Among 15 crystals of space group Pmmm that contain sulfur, I searched for one with a formation energy within 0.0200 eV/atom of -0.6989 eV/atom, calculating the candidates one at a time with PET-MAD-S 1.6 in UPET 0.3.1.

Values of the mean nearest-neighbour distance from earlier calculations are available for all candidates. They are listed here.

| candidate | mean nearest-neighbour distance (Å) |
|---|---|
| Mg2Sn2Te3S | 2.9440 |
| Cd2Sn2Te3S | 2.9632 |
| Ge4SeS3 | 2.7194 |
| CdHg2SnS4 | 2.7557 |
| Pb4SeS3 | 2.9973 |
| Pb4Se3S | 3.0471 |
| Hg4SeS3 | 2.7649 |
| Cd4Se3S | 2.7842 |
| Sn4SeS3 | 2.9209 |
| Ge2Sn2Te3S | 2.9682 |
| Ge4Se3S | 2.7755 |
| Hg2Sn2Te3S | 2.9551 |
| Ge3SnS4 | 2.7246 |
| Na6CS | 2.5781 |
| Sn4Se3S | 2.9716 |

For crystals of space group Pmmm that contain sulfur, earlier results indicate that a larger mean nearest-neighbour distance mostly goes with a smaller value of formation energy, and I chose the candidates with this in mind.

My first calculation was for Cd2Sn2Te3S. The result is -0.3803 eV/atom. That is too high, so I turned next to a crystal with a larger mean nearest-neighbour distance: Pb4Se3S, whose mean nearest-neighbour distance is 3.0471 Å. It gives -0.6855 eV/atom. So this is the crystal that the search was meant to find, reached after two runs.